Question: at which share of In replaced by Al does the lattice parameter b of In2CuAuTe4 (I-4) reach 12.235 Å, within 0.030 Å? We answer it with calculations using r2SCAN in VASP. The available settings are 0, 25, 50, 75 and 100 %. There are no runs at any other setting.

Starting point: 100 %, which gives 12.126 Å. We started at one end of the settings and landed too low. So the search continues on the only side left, with 75 %, giving 12.298 Å. The results for 75 % and 100 %, two neighbouring settings, lie on either side of 12.235 Å. Neither is within the tolerance. Closest is 75 %, at 12.298 Å. Joining the two results with a straight line, the target is reached at about 84 %.